The following question is considered: at which biaxial strain in the (001) plane is a volume per atom of 25.635 Å³ obtained for AlIn2Sb2As (F222), within 0.090 Å³? It is answered by calculations with TPSS in VASP 6.6.1. The settings open to calculation are restricted to -3, -1.5, 0, +1.5 and +3 %.

At -1.5 %, the first run yields 24.184 Å³. Because the current result is too low and stretching a crystal usually gives it more volume, the search proceeds to +1.5 %. The value found there is 25.101 Å³. From a straight line through the two most recent results, the target is expected at about +3.2 %. At +3 %, the closest setting available, 25.595 Å³ is obtained. With 25.595 Å³ at +3 %, the target is met, and no further runs are needed.